This section determines the biaxial strain in its plane for which GaSbTeSe2 (single layer) has a mean nearest-neighbour distance of 2.748 Å, with a tolerance of 0.001 Å. The calculations were done with CP2K 2026.2 at the LDA level. Settings other than -0.5, 0, +0.5 and +1 % cannot be run.

At 0 %, the calculated value is 2.738 Å. The current result is too low. Since stretching a crystal usually moves its atoms apart, the next run uses +0.5 %, on the side this indicates. It gives 2.743 Å. A straight line through the last two points meets the target at about +1.00 %, so the next run is at +1 %, the nearest available setting. It gives 2.748 Å. This is within the tolerance, and the search ends.